### Matching a set minimum optical phonon frequency within crystals of space group Imm2

The target is a minimum optical phonon frequency of 76.03 cm⁻¹, with a tolerance of 4.00 cm⁻¹, among 9 crystals of space group Imm2. Each candidate is calculated in turn with PET-MAD-S 1.6 in UPET 0.3.1. For each candidate, the bulk modulus is already known from earlier calculations:

```
candidate   bulk modulus (GPa)
Sc4Cu4Se7S                62.6
Cu2GeSe2S                 68.8
GeSnPb2C2                 70.7
Al3GaInSb5                48.6
HfNbW2Mo2                192.5
Al2InAsP2                 70.5
ScHfW2Mo2                164.5
ZnCd4Te5                  39.3
Al4GaAs2P3                73.5
```

Guided by earlier results for crystals of space group Imm2, the search assumes that a higher bulk modulus mostly means a higher minimum optical phonon frequency.

The search begins with Cu2GeSe2S, which gives 59.90 cm⁻¹.

Too low. The search turns to Al4GaAs2P3, whose bulk modulus of 73.5 GPa is higher, and finds 83.24 cm⁻¹.

Since the value is above the target, a candidate with a lower bulk modulus is chosen: Al2InAsP2, at 70.5 GPa. Its result is 74.83 cm⁻¹.

That makes it the crystal sought, and the search stops after three runs.